The search covers 11 crystals of three elements, with the aim of finding a longitudinal speed of sound of 5.86 km/s (tolerance 0.10 km/s). Candidates were calculated one after another with PET-OMat-S in UPET 0.3.1.

The candidates and their mean nearest-neighbour distances, as obtained in earlier calculations, are as follows.

```
candidate          mean nearest-neighbour distance (Å)
Ta3Cr3N4 (P4mm)                                  2.061
NbMnBi2 (P-3m1)                                  2.863
PdPtSi2 (P2_1/m)                                 2.439
TaNbMo (P3m1)                                    2.783
TaNbRe2 (C2/m)                                   2.760
In2SbP (R-3m)                                    2.855
NaAuSe (P4/nmm)                                  2.915
Ru3MoSi4 (P-6m2)                                 2.478
Al3Co2Ag (P4/mmm)                                2.526
MoSi2C3 (P3m1)                                   1.921
TaW2N3 (P-6m2)                                   2.205
```

For crystals of three elements, earlier results indicate that the longitudinal speed of sound tends to be lower when the mean nearest-neighbour distance is larger. This was used to select the next candidate. The calculation for PdPtSi2, taken first, yields 4.99 km/s. To raise the result, a candidate with a smaller mean nearest-neighbour distance was selected: TaW2N3, with 2.205 Å. It gives 5.91 km/s. This crystal meets the criterion, and the search stops here.